## Adjusting share of Mo replaced by Ta to reach a target lattice parameter a in WMo3N4 (P-6m2)

The question is at which share of Mo replaced by Ta the lattice parameter a of WMo3N4 (P-6m2) reaches 5.8278 Å, within 0.0080 Å. Calculations with PET-OMat-S in UPET are used to answer it. Only the settings 0, 33.3, 66.7 and 100 % were available for the calculations.

The first run, at 100 %, gave 5.8814 Å. Because the first run was made at the extreme setting and its result was too high, the search can proceed in one direction only. The run at 33.3 % followed and gave 5.7783 Å. A linear estimate from the last two results places the target near 65 %. The run at 66.7 %, the closest setting available, gave 5.8300 Å. The result agrees with the target of 5.8278 Å within the tolerance, so no further runs are needed. The search took three runs.